A search of films that contain aluminium for a specified ionisation energy

The task was to identify which of 11 films that contain aluminium has an ionisation energy of 5.124 eV within 0.050 eV. The ionisation energy was computed successively for individual candidates with PBEsol in GPAW.

For each candidate, the mean nearest-neighbour distance is already available from earlier calculations and is given in the table below.

```
candidate,crystal structure,film,mean nearest-neighbour distance (Å)
Al3AsP2(100),Imm2,7.8 Å,2.3566
AlCdAsSe(11-20),R3m,6.2 Å,2.4558
Al4SbAs2P(010),Cm,4.1 Å,2.3914
Al2S3(10-11),R-3c,5.0 Å,2.2440
Al3BiAs2(100),I-4m2,8.3 Å,2.4978
AlInSbAs(11-20),R3m,8.7 Å,2.5440
AlGa2As3(010),Cmc2_1,6.9 Å,2.4181
AlF3(10-10),R-3c,4.3 Å,1.7576
AlIn2Sb2As(11-20),P3m1,4.4 Å,2.6034
AlIn3As2P2(010),Cm,10.4 Å,2.4730
Al2BAs3(11-20),P3m1,7.6 Å,2.2428
```

The choice of candidates was guided by earlier results for films that contain aluminium, in which a larger mean nearest-neighbour distance mostly goes with a lower ionisation energy.

The first candidate, Al3AsP2(100), gives an ionisation energy of 5.650 eV.

The value lies above the target. The next candidate, AlCdAsSe(11-20), has a larger mean nearest-neighbour distance of 2.4558 Å and gives 5.520 eV.

As the result exceeds the target, we turned to a crystal with a larger mean nearest-neighbour distance, namely AlInSbAs(11-20) (2.5440 Å), which yields 4.959 eV.

Fitting a straight line to the last two points, the target corresponds to a mean nearest-neighbour distance near 2.5181 Å. Al3BiAs2(100), at 2.4978 Å, is the nearest candidate left and yields 4.618 eV.

Contrary to the rule of thumb, the result for Al3BiAs2(100) moved away from the target, indicating that the mean nearest-neighbour distance is not the only factor. With the value below the target, the search moved to AlIn3As2P2(010), a crystal with a smaller mean nearest-neighbour distance (2.4730 Å), which gives 5.143 eV.

This agrees with the target of 5.124 eV within the tolerance, so this crystal is the one sought, identified after five runs.